### Target mean nearest-neighbour distance of In8Te2Se3S3 (P3m1) and the corresponding strain along [1-100] under uniaxial stress

The task is to find the strain along [1-100] under uniaxial stress at which the mean nearest-neighbour distance of In8Te2Se3S3 (P3m1) reaches 2.641 Å, to within 0.001 Å. Calculations with PET-MAD-S 1.6+D3(BJ) in UPET 0.3.1 are used to answer it. The settings that can be calculated are -1.6, -0.8, 0, +0.8 and +1.6 %. Values in between cannot be run.

The initial run was made at +0.8 % and gave 2.652 Å. With the current result too high, the search moves to -0.8 %, because stretching a crystal usually moves its atoms apart. The new value is 2.646 Å. The last two runs, joined by a straight line, point to about -2.13 %. The run at -1.6 %, the nearest available, gives 2.641 Å. This is within tolerance of the target, so the search ends after three runs.